### A search of crystals of two elements for a specified volume per atom

The aim is to find which of 15 crystals of two elements has a volume per atom of 13.4 Å³ within 1.0 Å³. Calculations with PBEsol+SOC in the unnamed code treat the candidates one after the other.

The table below lists the mean atomic mass, which we know in advance for all candidates.

```
candidate           mean atomic mass (u)
TiPt3 (Cu3Au type)                 158.3
GaN (zinc blende)                   41.9
SnS2 (CdI2 type)                    60.9
CdSe (wurtzite)                     95.7
CaF2 (fluorite)                     26.0
MnAl3 (Fm-3m)                       34.0
PbI2 (CdI2 type)                   153.7
HgTe (zinc blende)                 164.1
KBr (rock salt)                     59.5
MgSe (zinc blende)                  51.6
KI (rock salt)                      83.0
PtS2 (CdI2 type)                    86.4
LiBr (rock salt)                    43.4
MgSe (rock salt)                    51.6
CdSe (zinc blende)                  95.7
```

Earlier results for crystals of two elements show that those with a higher mean atomic mass mostly have a larger volume per atom, and this guides the choice of candidates. For CdSe (wurtzite), the first candidate, the calculation gives 28.1 Å³. To bring the value down, we move to MnAl3, which has a lower mean atomic mass (34.0 u). Its result is 13.6 Å³. The crystal thus meets the target of 13.4 Å³, and no further candidate is needed.